Setting the density of CuPt (R-3m) by adjusting the pressure

I want the pressure at which CuPt (R-3m) has a density of 16.00 g/cm³, to within 0.02 g/cm³. To find it, I run MEAM calculations in LAMMPS. For the calculations, I am limited to 0, 1.5, 3 and 6 GPa.

The first run, at 0 GPa, gives 15.54 g/cm³. So far the value is too low. From physics, pressure raises the density. I therefore continue with 3 GPa, and the result is 15.78 g/cm³.

A straight line through the last two runs reaches the target at about 5.8 GPa. The nearest available setting is 6 GPa, which gives 16.00 g/cm³. I am now within the tolerance of the target and stop after three runs.

The following table gathers the runs in sequence, from the first to the last.

\begin{tabular}{lr}
\hline
pressure (GPa) & density (g/cm³) \\
\hline
0 & 15.54 \\
3 & 15.78 \\
6 & 16.00 \\
\hline
\end{tabular}